To find the pressure at which TiSiO4 (R-3m) attains a lattice parameter a of 5.42 Å, within 0.01 Å, we performed a series of rigid-ion Morse calculations with LAMMPS 22 Jul 2025. Since runs are possible only at 0, 2, 4 and 8 GPa, the answer is restricted to these values.

An initial calculation at 0 GPa yields 5.49 Å. It is known that pressure usually shortens the lattice parameters. As the current result was too high, this pointed to 2 GPa as the next setting, and the run there gave 5.46 Å.

The straight line defined by the last two results crosses the target at approximately 4.7 GPa, so the next run was made at 4 GPa, the nearest available setting. It yields 5.42 Å. The result is thus within the tolerance, and the search concluded after three runs in total.